**Finding a target band gap among crystals of space group Imm2**

Using HSE06@PBE in GPAW, we calculate the band gap of 11 crystals of space group Imm2 one by one until one reaches 3.4 eV, within 0.1 eV. Before these calculations, the structures had been relaxed with another method, PBEsol.

Before the search begins, the mean atomic mass is already available for every candidate, as shown below.

| candidate | mean atomic mass (u) |
|---|---|
| Al2GaP3 | 36.10 |
| Al3As2P | 43.63 |
| ZnCd2Te3 | 112.17 |
| Al2GaAs3 | 58.08 |
| MgCd2SeS2 | 65.37 |
| Si3Ge3N8 | 29.59 |
| Cd5SeS4 | 76.93 |
| Zr3Sn3N8 | 52.99 |
| Al2GaN3 | 27.62 |
| Cd4HgTe5 | 128.82 |
| ZnHgSnTe3 | 127.91 |

To choose among the candidates, we use what earlier results for crystals of space group Imm2 show: a higher mean atomic mass mostly comes with a smaller band gap. The first candidate is ZnHgSnTe3, with a band gap of 0.6 eV. The result falls short, and the next choice is Si3Ge3N8, whose mean atomic mass of 29.59 u is lower. It yields 3.4 eV. That is within the tolerance of the target, and this crystal is the one we wanted.